### Screening crystals that contain indium for a target minimum direct gap

The question here is which of 11 crystals that contain indium has a minimum direct gap of 1.357 eV, within 0.100 eV, where the minimum direct gap is calculated with HSE06+D3(BJ)-ATM in the unnamed plane-wave code one candidate at a time. These calculations start from structures that had already been relaxed with PBEsol. For guidance, the table below gives the known mean atomic mass of each candidate.

| candidate | structure | mean atomic mass (u) |
|---|---|---|
| AlGa2In3P6 | C222 | 58.06 |
| Ga2InAs3 | I-4m2 | 79.84 |
| In3Ag5O4 | Cm | 78.98 |
| Sc2GaInO6 | R3 | 37.04 |
| Ba3In2Cl2O5 | I4/mmm | 66.04 |
| AlIn2Sb3 | Imm2 | 103.65 |
| Y6AlInN8 | C2/m | 49.21 |
| Al5In2Sb4AsP2 | Cm | 70.60 |
| AlGa2In3Sb6 | C222 | 103.45 |
| Y2InN3 | P-3m1 | 55.78 |
| Al3Ga2InN6 | Cm | 34.94 |

Among crystals that contain indium, a higher mean atomic mass has mostly gone together with a smaller minimum direct gap in earlier results. We use this to choose the next candidate. For Ba3In2Cl2O5, the first candidate, the calculation yields 4.041 eV. That is too high, so a crystal with a higher mean atomic mass is next: AlIn2Sb3, whose mean atomic mass is 103.65 u. It gives 0.966 eV. A straight line through the last two results puts the target at a mean atomic mass of about 98.87 u. Of the remaining candidates, AlGa2In3Sb6 comes nearest with 103.45 u, and it gives 0.657 eV. The result for AlGa2In3Sb6 moved away from the target, against the rule of thumb, so the mean atomic mass is clearly not all that counts. The search continues. Because the result is too low, we choose Ga2InAs3 next, whose mean atomic mass of 79.84 u is lower. Its value is 0.902 eV. Below target. A candidate with a lower mean atomic mass is taken: Al5In2Sb4AsP2, mean atomic mass = 70.60 u, giving 1.302 eV. Since the result agrees with the target value, 1.357 eV, within the tolerance, this is the crystal we wanted.